Matching a wanted ionisation energy among films with (110) faces

One by one, 9 films with (110) faces can be calculated with HSEsol in VASP. The question is which of them has an ionisation energy of 7.186 eV, within 0.200 eV. Before these calculations, the crystal structures were relaxed with LDA.

Earlier calculations supply one number per candidate, the band gap:

| candidate | crystal structure | film | band gap (eV) |
|---|---|---|---|
| RbKCl2(110) | P4/mmm | 9.4 Å | 6.107 |
| ZnSnSb2(110) | I-42d | 4.4 Å | 0.974 |
| SnS2(110) | I-42d | 9.5 Å | 2.329 |
| ScAlN2(110) | – | 8 Å, Sc at the surface | 2.512 |
| ScAl2GaN4(110) | – | 8 Å, Ga at the surface | 2.291 |
| InSb(110) | zinc blende | 18.2 Å | 1.088 |
| LuScAl2N4(110) | – | 8 Å, Lu at the surface | 1.579 |
| SiO2(110) | C222_1 | 4.3 Å | 7.446 |
| YScAl2N4(110) | – | 8 Å, Y at the surface | 0.933 |

Among films with (110) faces, a larger band gap has mostly gone with a higher ionisation energy in earlier results, and the search uses this to pick candidates.

The search starts with SnS2(110), whose ionisation energy turns out to be 6.955 eV.

Since the result is too low, the search turns to ScAlN2(110), whose band gap is larger at 2.512 eV. Its result is 4.220 eV.

With ScAlN2(110), the result drifts away from the target instead of toward it, so factors besides band gap play a part. The search moves on. Since the result is too low, the search turns to RbKCl2(110), whose band gap is larger at 6.107 eV. Its result is 7.066 eV.

That is close enough to the target to end the search, after three runs, with this crystal.